### Tuning the mean nearest-neighbour distance of GaIn3AsP3 (R3m) by biaxial strain in the (0001) plane

The question addressed here is at which biaxial strain in the (0001) plane the mean nearest-neighbour distance of GaIn3AsP3 (R3m) equals 2.5035 Å to within 0.0020 Å. Calculations with MACE-MPA-0+D3(BJ) in MACE are used to answer it. The available runs are restricted to the settings -2, -1, 0, +1 and +2 %.

The search starts at -1 %, where the result is 2.4933 Å. As the current value is too low and stretching a crystal usually moves its atoms apart, the search moves to +1 %. The result there is 2.5128 Å. A straight line through the last two runs reaches the target at about 0.0 %. The nearest available setting is 0 %, which gives 2.5030 Å. With this result the target of 2.5035 Å is met within the tolerance, and the search ends.